The task is to find, among 17 crystals that contain barium, a crystal with an effective electron mass of 0.33 mₑ, give or take 0.02 mₑ. We compute the candidates one by one with PBEsol in GPAW. For each candidate, the minimum direct gap is known from earlier calculations:

```
candidate,structure,minimum direct gap (eV)
Ba2TiSnO6,Pmm2,2.6
Ba4NaBi3O,I4/mcm,0.7
BaSnP2O8,P-3m1,3.7
Ba2SrTi3O9,P4mm,2.2
BaHfN2O8,P-3m1,3.1
BaSrHfPbO6,F-43m,2.6
BaMgSe2,R-3m,1.9
Ba2Ca2BiAsS,I4mm,0.4
BaSrO4,Pmn2_1,2.9
Ba2SiGeF12,C2/m,6.0
Ba2SrSO6,Fm-3m,3.6
BaSrO4,I422,2.5
BaGa2As2,P2_1/c,1.3
CsBaI3,Pnma,3.6
BaHfSO2,P4/mmm,2.3
CsBaI2Cl,Pmmm,3.5
BaSrHf2O6,I-42m,3.9
```

In crystals that contain barium, a larger effective electron mass mostly goes with a larger minimum direct gap, according to earlier results. This guides the search. For Ba2Ca2BiAsS, the first candidate, the effective electron mass is 0.16 mₑ. Too low. Next is BaGa2As2, whose minimum direct gap is larger, at 1.3 eV. The result is 0.34 mₑ. This crystal fits, and the search is done after two runs.